## Matching a target minimum direct gap within a set of crystals that contain silicon

We want to find, among 13 crystals that contain silicon, one with a minimum direct gap of 1.451 eV (within 0.200 eV). Each candidate is calculated in turn using PBE in CP2K 2026.2. All structures used here come from an earlier relaxation with PBEsol. The table below lists the mean atomic mass of each candidate, which is known in advance.

| candidate | structure | mean atomic mass (u) |
|---|---|---|
| Si3Ge2Sn | Imm2 | 58.0 |
| SiGeO4 | P2_1/c | 27.5 |
| SiGe5P8 | Cc | 45.6 |
| Si3GeO8 | P-4 | 23.7 |
| ZrSiO4 | P-42_1m | 30.6 |
| TiSi3C4 | P3m1 | 22.5 |
| ZrTiSi2O8 | Pmm2 | 26.9 |
| Si3Ge | Pmm2 | 39.2 |
| SrLi2SiO4 | P3_121 | 24.2 |
| CsSi | I4_1/acd | 80.5 |
| Si3Ge2C5 | R3m | 29.0 |
| HfSi2GeO8 | I-4m2 | 36.3 |
| SiGe | Imm2 | 50.4 |

Among crystals that contain silicon, the earlier results show a trend: a higher mean atomic mass mostly comes with a smaller minimum direct gap. This tells us where to look.

Starting with SiGeO4, the calculated minimum direct gap is 2.964 eV.

Too high, so the next choice is Si3Ge, whose mean atomic mass is higher at 39.2 u. The result is 0.632 eV.

The linear estimate from the last two results is a mean atomic mass of roughly 35.1 u. HfSi2GeO8, with 36.3 u, is the closest of those left, and its result is 1.490 eV.

This crystal matches the target within tolerance, which ends the search.